Take Ga3InTe2Se2 (P3m1). Which pressure gives it a volume per atom of 28.348 Å³, to within 0.100 Å³? We'll find out by running PBE+D3(BJ) in VASP. The choices are 0, 1, 2 and 4 GPa. Those are the only settings we can run.

The first run is at 1 GPa, and it gives 27.470 Å³.

Our value is too low. Because pressure lowers the volume per atom, the next step is 0 GPa. It gives 28.381 Å³. That is close enough to 28.348 Å³. The search is done after two runs.